The goal is the biaxial strain in the (010) plane that brings the volume per atom of ZrO2 (P2_1/c) to 12.30 Å³, within 0.02 Å³. We calculate with MACE-MPA-0 in MACE. A run is possible at -1.6, -0.8, 0, +0.8 and +1.6 %, and at no setting in between or beyond.

A first run at -0.8 % returns 12.20 Å³.

The value so far is too low. Since stretching a crystal usually gives it more volume, the search moves to +0.8 %, which gives 12.42 Å³.

A straight line through the last two runs reaches the target at about -0.07 %. The nearest available setting is 0 %, which gives 12.31 Å³.

The target, 12.30 Å³, is reached within the tolerance, and the search stops.